## Which of the crystals that contain oxygen has the wanted elastic constant C12?

The task is to find, among 13 crystals that contain oxygen, a crystal whose elastic constant C12 is 67 GPa. A deviation of 4 GPa is allowed. The calculations use r2SCAN+rVV10 in the unnamed code, one crystal after another.

We already know the formation energy of every candidate from earlier calculations. The values are as follows.

```
candidate           formation energy (eV/atom)
Sr2HfGeO6 (Fm-3m)                       -3.157
ScAlIn2O6 (P-6m2)                       -2.698
AlGaCu2O4 (P-3m1)                       -1.932
YScAl2O6 (R3)                           -3.514
CaHfAl2O6 (P4/mmm)                      -3.264
SrBi2O6 (P-31m)                         -1.548
La2Zr2O7 (Fd-3m)                        -3.857
AlInCu2O4 (P-3m1)                       -1.735
Ca4Bi2O (I4/mmm)                        -1.755
SrHfAl2O6 (P4/mmm)                      -3.277
WPbO4 (I4_1/a)                          -2.112
Pb3BPO3 (P6_3/mmc)                      -1.237
MgZnGe2O6 (R3)                          -2.119
```

What do earlier results tell us? For crystals that contain oxygen, the elastic constant C12 is mostly lower when the formation energy is higher. We pick candidates with this in mind.

We start with La2Zr2O7. The result is 118 GPa. We are too high. A crystal with a higher formation energy should help. ScAlIn2O6 has -2.698 eV/atom and gives 172 GPa. The value for ScAlIn2O6 went away from the target. The formation energy is clearly not the only factor. The search continues. We are too high. A crystal with a higher formation energy should help. Pb3BPO3 has -1.237 eV/atom and gives 67 GPa. This is the crystal sought. We found it after three runs.